The search concerns which of 9 crystals of two elements has a density of states near the Fermi level of 0.306 states/eV per atom to within 0.020 states/eV per atom. Candidates are evaluated one by one using vdW-DF-C09 in SIESTA. The crystal structures were not relaxed in these calculations but taken from a prior relaxation with PBE+D3(BJ). For every candidate, the mean atomic mass is already available and is listed below.

| candidate | structure | mean atomic mass (u) |
|---|---|---|
| TiTe2 | CdI2 type | 101.02 |
| NaS2 | CdI2 type | 29.04 |
| NaS2 | P6_3/mmc | 29.04 |
| NbS2 | P6_3/mmc | 52.34 |
| ZrTe2 | CdI2 type | 115.47 |
| HfTe2 | P6_3mc | 144.56 |
| YTe3 | Cmcm | 117.93 |
| WS3 | ReO3 type | 70.00 |
| HfTe2 | CdI2 type | 144.56 |

The choice of candidates is guided by earlier results for crystals of two elements, in which those with a higher mean atomic mass mostly show a lower density of states near the Fermi level.

The search begins with NbS2, for which a density of states near the Fermi level of 0.875 states/eV per atom is calculated. Since this result is too high, a crystal with a higher mean atomic mass is selected next: HfTe2 (P6_3mc), with 144.56 u, which gives 0.296 states/eV per atom. With this value, the target of 0.306 states/eV per atom is reached, and this crystal was taken as the answer after two runs.